The question is which of 10 crystals of space group P3m1 has a mean nearest-neighbour distance of 2.390 Å, within 0.020 Å. I calculated candidates one at a time using PBE+D3 in CP2K 2026.2.

Known mean atomic mass of the candidates:

| candidate | mean atomic mass (u) |
|---|---|
| Al2InSb3 | 89 |
| Hg3Te2S | 148 |
| Si9Ge2C | 34 |
| Ga3AsP2 | 58 |
| AlIn2AsN2 | 60 |
| Al2In4Sb3P3 | 81 |
| AlIn3As3N | 76 |
| BaAlSiH | 48 |
| InAlSb2 | 96 |
| Cd4Hg2Se5S | 106 |

Among crystals of space group P3m1, a higher mean atomic mass has mostly gone with a larger mean nearest-neighbour distance in earlier results, so I let that guide which candidate to try. For InAlSb2, the first one I calculated, the mean nearest-neighbour distance is 2.729 Å. Above the target, so I went to a lower mean atomic mass. BaAlSiH (48 u) gives 2.146 Å. Since the result is below the target, I picked Al2In4Sb3P3, with a higher mean atomic mass of 81 u. Its result is 2.591 Å. From a linear estimate over the last two runs, the mean atomic mass should be about 66 u. The closest remaining candidate is AlIn2AsN2 at 60 u, which gives 2.115 Å. By a straight line through the two latest results, the target lies near a mean atomic mass of 72 u. So next is AlIn3As3N, at 76 u: 2.376 Å. This is the crystal I was looking for, so the search ends here.